This section determines the thickness of a film with (10-10) faces that brings the density of states near the Fermi level of ScHf5 (P-62m) to 0.906 states/eV per atom within 0.030 states/eV per atom. The calculations use PBE in SIESTA 5.4.2. Before these calculations, we relax the crystal structures with PBEsol. The calculations cover only the settings 4.8, 9.5, 14.3 and 19.1 Å.

We start the search at 14.3 Å, which gives 0.787 states/eV per atom. This value is too low, and one run does not tell us which way to go, so we add a second run at 19.1 Å. It gives 0.760 states/eV per atom. The last step goes the wrong way, so we turn to 4.8 Å, on the other side. It gives 1.335 states/eV per atom. The runs at 4.8 Å and 14.3 Å lie on either side of the target, so 9.5 Å, between them, comes next. It returns 0.890 states/eV per atom. This lies within the tolerance, and the search ends after four runs.